The thickness of a film with (11-20) faces is varied until the band gap of Zn2SeS (P3m1) lies within 0.040 eV of 2.324 eV. The band gap is obtained with PBE in VASP 6.6.1. Only the settings 3.9, 5.9, 7.9 and 9.9 Å are available for calculation.

Run 1 is at 9.9 Å and gives 2.137 eV.

A value that is too low at the end of the range leaves only one direction open. This was the case for the first run. The next run used 7.9 Å. The calculation gave 2.340 eV. This is within the tolerance. The search is complete.